# A search among crystals that contain zirconium for a given shear modulus

The search covers 10 crystals that contain zirconium. The goal is a shear modulus of 62 GPa, within 3 GPa. Each candidate is calculated in turn with MACE-MPA-0+D3(BJ) in MACE 0.3.16.

The candidates and their formation energies from earlier calculations are listed in the table.

```
candidate          structure  formation energy (eV/atom)
BaZrAl2O6             P4/mmm                     -3.0721
CaZrO3      cubic perovskite                     -3.2943
ZrPbBi2O6                 R3                     -1.9809
Zr2Se3S                   Cm                     -1.4282
ZrHfSn2S8               C2/m                     -1.0669
BaSrZrSnO6              P4mm                     -2.9600
Zr2GeSnO8              I-42m                     -2.7027
ZrSnSe2S2                 Pm                     -0.9472
Zr3Si3N8                 P-6                     -1.1798
BaZrHfSnO6              Fmm2                     -3.1107
```

Earlier results for crystals that contain zirconium show that a higher formation energy mostly goes with a lower shear modulus. This guides the choice among the candidates.

ZrPbBi2O6 goes first and gives 18 GPa. The result lies below the target. Next is BaZrHfSnO6, with a lower formation energy of -3.1107 eV/atom. It gives 63 GPa. This crystal is the one sought. No further candidates need checking.